HfTi3O8 (C222): the pressure that gives an effective electron mass of 0.66 mₑ within 0.01 mₑ is sought. Each run uses PBEsol in GPAW. We can compute at 0, 4, 8, 12 and 16 GPa, and at no setting in between.

Starting at 8 GPa: 0.60 mₑ. The value is below target. To find the direction, a second run at 4 GPa gives 0.63 mₑ. A straight line through the last two runs reaches the target near 0.0 GPa. Nearest available setting 0 GPa gives 0.66 mₑ. Close enough to the target of 0.66 mₑ. Search finished.